This experiment determines, with PBE+D3 in Quantum ESPRESSO, the biaxial strain in the (111) plane at which AlAs (zinc blende) has a density within 0.007 g/cm³ of 3.567 g/cm³. The available settings are limited to -0.8, 0, +0.8 and +1.6 %, and each run uses one of these.

Run 1, at 0 %, gives 3.656 g/cm³. The current result is too high. It is known that stretching a crystal usually lowers its density, so the search moves to +1.6 %, where the value is 3.570 g/cm³. With this result inside the tolerance, the search is concluded.